The question is at which share of Sr replaced by Ca the volume per atom of BaSr3Sb2O (I4mm) reaches 28.62 Å³, within 0.20 Å³. Calculations with HSE06 in the unnamed code provide the answer. Calculations are available only at 0, 33.3, 66.7 and 100 %, so the search is confined to these settings.

The search begins at 66.7 %, where the value is 29.91 Å³. This is too high, and a single run does not show in which direction to move, so a second calculation is made at 0 %. It gives 32.00 Å³.

The value moved away from the target, and the search therefore turns to 100 %, on the opposite side, yielding 28.54 Å³. That result falls within the tolerance, which brought the search to an end.

A summary of every run described above, listed in chronological order, is provided in the table below.

```
share replaced (%)  volume per atom (Å³)
66.7                               29.91
0                                  32.00
100                                28.54
```